# Choice of biaxial strain in the (010) plane for a target volume per atom of Ag3Au2PdSn2 (Pm)

The aim is to find the biaxial strain in the (010) plane at which the volume per atom of Ag3Au2PdSn2 (Pm) reaches 19.07 Å³, within 0.01 Å³. Calculations with PET-OMat-S in UPET are used. Only the settings -0.5, 0, +0.5 and +1 % are accessible to the calculations.

Starting at 0 %, the result is 18.92 Å³. The result so far is too low. The search continues on the side indicated by the fact that stretching a crystal usually gives it more volume, with +0.5 % giving 19.00 Å³.

A straight line through the two latest results meets the target near +0.94 %, so +1 % is run next. It gives 19.07 Å³. This lies within the tolerance, and the search is complete.